Candidates among crystals of space group I-4m2 that contain selenium for a specified band gap

Which of 13 crystals of space group I-4m2 that contain selenium has a band gap of 0.36 eV, within 0.08 eV? I calculate the band gap one candidate at a time with LDA in GPAW 26.7.0. The geometries come from an earlier relaxation with PBEsol. Each candidate's mean atomic mass is known in advance. The table gives it.

| candidate | mean atomic mass (u) |
|---|---|
| MgCu2SeS2 | 49 |
| GeBiSbSe4 | 103 |
| Zn3Te2Se | 88 |
| MgZn2SeS2 | 50 |
| Hg3Te2Se | 156 |
| MgCd2SeS2 | 65 |
| Be8Se5S3 | 35 |
| MgScSe2I | 71 |
| GeSb2Se4 | 90 |
| Li2InSbSe4 | 71 |
| ScInSe3 | 79 |
| Mg3Te2Se | 68 |
| Cd3Te2Se | 112 |

Earlier results for crystals of space group I-4m2 that contain selenium show that those with a higher mean atomic mass mostly have a smaller band gap. I use this to guide the choice.

My first run is for Be8Se5S3. The band gap is 3.49 eV. Too high. I pick Cd3Te2Se, with a higher mean atomic mass of 112 u, and get 0.33 eV. At 0.33 eV, Cd3Te2Se meets the target of 0.36 eV, after two runs.